To find the thickness of a film with (110) faces that gives AlAs (zinc blende) a minimum direct gap of 1.494 eV (within 0.010 eV), we ran a series of PBEsol calculations in GPAW. For this question, the choice is limited to 4, 8, 12.1 and 16.1 Å, since those are the only settings at which runs are possible.

The first run, at 8 Å, gives 1.545 eV.

Too high. One run is not enough to know which way to go, so the next run is at 12.1 Å. It gives 1.487 eV. That meets the target within the tolerance, which ends the search after two runs.